### A search through crystals that contain zinc for a given density

There are 10 crystals that contain zinc to choose from. We look for one with a density of 6.72 g/cm³, within 0.10 g/cm³. The density is calculated with LDA in VASP 6.6.1, one candidate at a time. The table below lists the candidates with their known mean atomic mass.

```
candidate           mean atomic mass (u)
ScZnAlO4 (R3m)                        29
Mn6ZnGeC2 (P4/mmm)                    49
ZnPbTeSe (P3m1)                      120
CsZnBAs2O8 (P-1)                      37
Zn2GeSnO6 (R3)                        42
CaZnO2 (P-4m2)                        34
ZnPt5Si (P4/mmm)                     153
ZnSnP2 (Aem2)                         62
ZnSiSb2 (I-42d)                       84
MgZn2Te3 (Imm2)                       90
```

The choice is guided by earlier results for crystals that contain zinc. In those, the mean atomic mass and the density mostly increase together. A higher mean atomic mass therefore points to a higher density.

First comes ZnPt5Si. The calculated density is 17.19 g/cm³. Too high. We move to a lower mean atomic mass and choose Zn2GeSnO6 (42 u). The result is 6.71 g/cm³. The tolerance is met. We have found the crystal we were looking for.